# Search over strain along [11-20] under uniaxial stress for a target volume per atom of MgGeN2 (R-3m)

I wanted to know at which strain along [11-20] under uniaxial stress the volume per atom of MgGeN2 (R-3m) reaches 9.391 Å³, within 0.006 Å³. I answered this with calculations using PBEsol in VASP 6.6.1. Only the settings -1, -0.5, 0, +0.5 and +1 % are open to calculation here.

A first calculation at 0 % gives 9.454 Å³.

So far the value is too high. Since stretching a crystal usually gives it more volume, I moved to -1 %, which gives 9.395 Å³.

With this result the search is finished, after two runs in total.